### Tuning the density of Ti2SiGe (Pmmm) through the pressure

The target for Ti2SiGe (Pmmm) is a density of 6.197 g/cm³, within 0.040 g/cm³. The setting to find is the pressure, and PBEsol calculations in VASP are used for it. Calculations can be done at 0, 5, 10 and 20 GPa and at no other setting.

Run one is at 0 GPa and yields 5.491 g/cm³.
So far the result is too low. We know that pressure raises the density. That points to 5 GPa, which gives 5.693 g/cm³.
The last two runs, joined by a straight line, point to about 17.5 GPa. So the next run is at 20 GPa, the nearest setting available, and it gives 6.201 g/cm³.
That is within the tolerance, so the search stops here.